The band gap of crystals that contain germanium and the choice of a crystal

Here the search runs over 10 crystals that contain germanium. The aim is a band gap of 4.7 eV, within 0.2 eV, and each candidate is calculated separately with r2SCAN-L in VASP 6.6.1. Before any calculation, we have the mean atomic mass of each candidate, as listed below.

| candidate | mean atomic mass (u) |
|---|---|
| GeSe2 (C222_1) | 76.86 |
| Ti2TaGe6 (C222) | 79.16 |
| Ti2SiGeO8 (I-4m2) | 27.04 |
| Hf2SiGeO8 (I-4m2) | 48.81 |
| ZnGeO3 (R-3) | 37.20 |
| Ta2SiGe (Cmmm) | 115.65 |
| Ru4SiGe (P4/mmm) | 84.17 |
| NiGe (CsCl type) | 65.66 |
| CrCo2Ge (Heusler) | 60.62 |
| Zr2SiGeO8 (I-4m2) | 34.26 |

In earlier results for crystals that contain germanium, the crystals whose mean atomic mass is higher mostly have a band gap that is smaller. This trend guides the choice. We begin with GeSe2 and obtain 1.2 eV. Too low. Following the rule of thumb, we choose Zr2SiGeO8, whose mean atomic mass of 34.26 u is lower, and find 4.8 eV. The result meets the target of 4.7 eV within the tolerance, and this crystal is the one sought.